## Finding the biaxial strain in the (001) plane that gives NaCuO (I4/mmm) a chosen minimum direct gap

This search asks which biaxial strain in the (001) plane gives NaCuO (I4/mmm) a minimum direct gap of 1.414 eV, with a tolerance of 0.004 eV. The answer comes from a series of calculations with PBE in GPAW. For these calculations we started from crystal structures that had been relaxed with PBEsol. Only -1, 0, +1 and +2 % are available as settings for the runs, and any answer must be chosen from among them.

A first run at 0 % gives us 1.471 eV. This is too high, but from a single run we cannot yet tell which way to go, so we make a second run at -1 %. It gives 1.499 eV. A straight line through the last two runs reaches the target at about +2.0 %. The nearest setting available is +2 %, and it gives 1.413 eV. The result lies within the tolerance, which means the search is finished. Reaching 1.414 eV took three runs.